Finding the biaxial strain in the (001) plane that gives Ga4BiAs3 (Pmm2) a chosen in-plane stress

For Ga4BiAs3 (Pmm2), the question is which biaxial strain in the (001) plane gives an in-plane stress of 1.232 GPa, with a tolerance of 0.100 GPa. The runs use r2SCAN in VASP. Calculations are available only at -1.5, -0.75, +0.75 and +1.5 %.

At +0.75 %, the first calculation gives 0.775 GPa.

The value found up to this point is too low. More stretching needs more tensile stress, so the search moves to +1.5 %, where the result is 1.501 GPa.

The search ends without a match. Between +0.75 % and +1.5 %, two adjacent settings, the result crosses the target of 1.232 GPa, although neither comes within the tolerance. Of the two, +1.5 % comes closest with 1.501 GPa. Interpolating linearly gives a setting of about +1.22 %.